# Selecting by bulk modulus from a set of crystals of four elements

We look for a crystal with a bulk modulus of 109.44 GPa, give or take 6.00 GPa, among 10 crystals of four elements. The calculations use MACE-MPA-0+D3(BJ) in MACE 0.3.16 and are done for one candidate at a time. The table below lists the mean nearest-neighbour distance for each candidate, taken from earlier calculations.

```
candidate	structure	mean nearest-neighbour distance (Å)
Sb3AsTe5S	R3m	2.920
Si3Ge2SnN8	Pm	1.776
La2CdSnO6	P2_1/c	2.157
Al4As2PN	I-4	2.122
Cs3TaNb2O9	P4mm	2.139
Al2GaInO6	P-3m1	1.920
MgSiAs2O8	Amm2	1.738
LuScTa2O8	P2	1.966
TiCd2SiO6	Fm-3m	1.965
Cs2ScCoBr6	P-3m1	2.869
```

Among crystals of four elements, a larger mean nearest-neighbour distance mostly goes with a lower bulk modulus, according to earlier results. This helps us choose the next candidate.

The first candidate is Si3Ge2SnN8, and its bulk modulus comes out as 159.21 GPa. We are above the target, so we move to Al4As2PN, with a larger mean nearest-neighbour distance of 2.122 Å. Its result is 108.77 GPa. This crystal meets the requirement, and we stop here after two runs.